We looked for the biaxial strain in the (001) plane at which the density of ZrSi4GeN8 (Pm) comes to 3.96 g/cm³, allowing a tolerance of 0.01 g/cm³. Each run used GFN1-xTB in tblite. Calculations are available only at the following settings: -3.6, -2.4, -1.2 and 0 %.

A first calculation at -3.6 % yields 4.02 g/cm³.

The value so far is too high. Since stretching a crystal usually lowers its density, the next setting to try is -1.2 %, which gives 3.90 g/cm³.

A straight line through the last two runs reaches the target at about -2.4 %. The nearest available setting is -2.4 %, which gives 3.96 g/cm³.

The search is finished: the result lies within the tolerance, reached in three runs.